We look for a crystal with a maximum zone-centre phonon frequency without LO shift of 79 cm⁻¹, within 10 cm⁻¹, among 15 crystals of three elements. Each candidate is calculated separately with rev-vdW-DF2, using CP2K 2026.2. The table below gives the mean nearest-neighbour distance of each candidate, taken from earlier calculations.

<table>
<tr><th>candidate</th><th>mean nearest-neighbour distance (Å)</th></tr>
<tr><td>AlGeTe3 (P-31m)</td><td>2.641</td></tr>
<tr><td>LiInTe2 (P-4m2)</td><td>2.758</td></tr>
<tr><td>AlCoAg2 (P4/mmm)</td><td>2.706</td></tr>
<tr><td>BaPd2Sb2 (P4/mmm)</td><td>2.939</td></tr>
<tr><td>TaSnS4 (P-6m2)</td><td>2.562</td></tr>
<tr><td>Cs3RbI4 (Im-3m)</td><td>3.925</td></tr>
<tr><td>Al2AsP (P-4m2)</td><td>2.416</td></tr>
<tr><td>ZrHfSe4 (I-4m2)</td><td>2.658</td></tr>
<tr><td>ZnCdTe2 (P-4m2)</td><td>2.735</td></tr>
<tr><td>LiGaS2 (I-42d)</td><td>2.337</td></tr>
<tr><td>MoSeS (P3m1)</td><td>2.484</td></tr>
<tr><td>HfTiS4 (P2/m)</td><td>2.454</td></tr>
<tr><td>WSnTe4 (P2/m)</td><td>2.795</td></tr>
<tr><td>GePbP2 (I-42d)</td><td>2.513</td></tr>
<tr><td>GePbAs2 (R3m)</td><td>2.563</td></tr>
</table>

In earlier results for crystals of three elements, candidates with a larger mean nearest-neighbour distance have mostly had a lower maximum zone-centre phonon frequency without LO shift. This is used here to narrow the choice.

The first candidate is BaPd2Sb2, and its maximum zone-centre phonon frequency without LO shift comes out as 175 cm⁻¹. As the result exceeds the target, we turn to a crystal with a larger mean nearest-neighbour distance, namely Cs3RbI4 (3.925 Å), which yields 78 cm⁻¹. That value is close enough to the target of 79 cm⁻¹, so this crystal is the one sought.